I looked for a crystal with a mean nearest-neighbour distance of 2.399 Å, within 0.030 Å, among 14 crystals that contain sulfur, working through them one at a time with r2SCAN in GPAW.

The table below lists the mean atomic mass of each candidate, which was already known.

| candidate | mean atomic mass (u) |
|---|---|
| CdS (rock salt) | 72.23 |
| SrBi2S6 (P-31m) | 77.55 |
| LiZr2S4 (C2/m) | 45.38 |
| Zn4Se3S (P-43m) | 66.31 |
| Ag2GeS3 (Cmc2_1) | 64.09 |
| LuCuS2 (P3m1) | 75.66 |
| Be2Hg2SeS3 (P3m1) | 74.29 |
| HfSn3S8 (R-3m) | 65.92 |
| Pb2TeS (P4/mmm) | 143.51 |
| Sb2TeS2 (I4/mmm) | 87.05 |
| ZnPb3Se2S2 (P3m1) | 113.63 |
| Hg2SeS (P3m1) | 128.05 |
| Pb4Te2SeS (P4/mmm) | 149.38 |
| ZnCdHgS3 (P3m1) | 79.09 |

Since earlier results for crystals that contain sulfur show that a higher mean atomic mass mostly comes with a larger mean nearest-neighbour distance, I let this guide the choice.

The search began with ZnCdHgS3, at 2.437 Å. This was too high, which called for a lower mean atomic mass. I chose Be2Hg2SeS3 at 74.29 u, and the result was 2.282 Å. To bring the value up, the next candidate needed a higher mean atomic mass, so I took SrBi2S6 (77.55 u), which gave 2.666 Å. Being too high, the result pointed to a crystal with a lower mean atomic mass. That was LuCuS2, at 75.66 u, with a result of 2.385 Å. This is therefore the crystal the search was meant to find, reached after four runs.